This search looked for the biaxial strain in the (0001) plane at which Na3LiS4 (P3m1) had a minimum direct gap of 1.24 eV, within 0.01 eV. All runs used PBEsol in VASP. Only the settings -2, -1, 0, +1 and +2 % were accessible to the calculations.

The first run, at 0 %, gave 1.19 eV. The value was below the target. Since a single run gave no direction, we tried +2 % next, which gave 1.29 eV. A linear estimate from the last two runs put the target at about +1.0 %, so we ran at +1 %, the closest setting available. It gave 1.24 eV. With this result inside the tolerance, the search was complete after three runs.